Which pressure gives KNbO3 (R3m) a density of 4.840 g/cm³, to within 0.010 g/cm³? This is determined by calculations with PET-OMAD-S in UPET. Runs are possible at 0, 2, 4 and 6 GPa only.

Run 1, at 0 GPa: 4.644 g/cm³.

The result so far is too low, and pressure raises the density. This points to 2 GPa. Result: 4.716 g/cm³.

From the last two runs, a linear estimate gives roughly 5.4 GPa. The closest setting that can be used is 6 GPa. It yields 4.842 g/cm³.

This matches the target within tolerance. Three runs in total.